Progress on screening films with (11-20) faces by surface energy

The task is to pick out, from 8 films with (11-20) faces, one with a surface energy of 0.24 J/m² within 0.04 J/m². The candidates are calculated singly with PBE in the unnamed plane-wave code.

Earlier calculations already give the mean nearest-neighbour distance of each candidate, listed below.

```
candidate        crystal structure    film  mean nearest-neighbour distance (Å)
AlBiO3(11-20)                  R3c   5.4 Å                                 1.89
ScAlMgO4(11-20)                R3m   6.5 Å                                 1.90
NaCu4Sb2(11-20)               R-3m   6.4 Å                                 2.59
TiSiC2(11-20)                 P3m1   6.4 Å                                 1.89
ZnCdTeSe(11-20)                R3m  10.9 Å                                 2.55
MgZn3O4(11-20)                R-3m   4.6 Å                                 2.03
SnGeSiC(11-20)                 R3m   5.7 Å                                 2.06
Al5P3N2(11-20)                 R3m   5.4 Å                                 2.10
```

We lean on earlier results for films with (11-20) faces, in which a larger mean nearest-neighbour distance mostly goes together with a lower surface energy.

Starting with MgZn3O4(11-20), we get a surface energy of 1.66 J/m². The value is too high, so we went for ZnCdTeSe(11-20), which has a larger mean nearest-neighbour distance of 2.55 Å. It gives 0.25 J/m². So this is the crystal we were looking for, and the search ends after two runs.